The target is a minimum optical phonon frequency of 119.3 cm⁻¹ with a tolerance of 3.0 cm⁻¹, among 11 crystals with the Heusler structure that contain palladium. Calculations use r2SCAN in GPAW, one candidate at a time.

The mean nearest-neighbour distance of every candidate is known from earlier calculations and listed below.

| candidate | mean nearest-neighbour distance (Å) |
|---|---|
| LiGaPd2 | 2.60 |
| LiGa2Pd | 2.65 |
| LiIn2Pd | 2.84 |
| Al2CdPd | 2.76 |
| LiPd2Ge | 2.61 |
| LiPdSn2 | 2.92 |
| LiPd2As | 2.64 |
| Li2CdPd | 2.69 |
| LiCdPd2 | 2.72 |
| LiPd2Sn | 2.73 |
| LiAl2Pd | 2.63 |

The choice follows a trend from earlier results for crystals with the Heusler structure that contain palladium: where the mean nearest-neighbour distance is larger, the minimum optical phonon frequency is mostly lower. For LiGaPd2, the first candidate, the calculated minimum optical phonon frequency is 143.2 cm⁻¹. To bring the value down, the next choice has a larger mean nearest-neighbour distance: LiGa2Pd, with 2.65 Å, giving 143.2 cm⁻¹. The result lies above the target. A crystal with a larger mean nearest-neighbour distance comes next, LiCdPd2 (2.72 Å), and gives 121.1 cm⁻¹. This crystal is the match, and the search concludes.